Using CP2K with optB88-vdW, we search for the shear strain between [11-20] and [0001] that gives PtS2 (CdI2 type) a band gap of 0.375 eV, accepting any result within 0.006 eV of this value. The setup permits computations at 0, +2.25, +4.5 and +6.75 %, and no further settings are included in the series.

We begin at 0 %, where the calculation yields 0.489 eV. The extreme setting used in the first run produced a value that was too high, which leaves only one side of the range open. The run with +4.5 % follows and gives 0.435 eV. Moving on in the same direction, as the last step did not go far enough, we calculate at +6.75 % and obtain 0.376 eV. That is close enough to the target, so the search stops at this point, having taken three runs.